This memo tracks a search on Cs2NaYCl6 (Fm-3m). The pressure is varied until the mean nearest-neighbour distance is 2.8427 Å within 0.0020 Å. All runs use r2SCAN in VASP. Runs are possible at 0, 0.5, 1 and 1.5 GPa only.

We begin at 0 GPa and get 2.8706 Å.

The value so far is too high. Since pressure usually brings the atoms closer together, the next setting is 0.5 GPa. It gives 2.8566 Å.

By a straight line through the last two results, the target lies at about 1.00 GPa. Closest setting: 1 GPa. It gives 2.8440 Å.

This is within the tolerance. The search ends after three runs.

All runs are listed below in the order they were made.

| pressure (GPa) | mean nearest-neighbour distance (Å) |
|---|---|
| 0 | 2.8706 |
| 0.5 | 2.8566 |
| 1 | 2.8440 |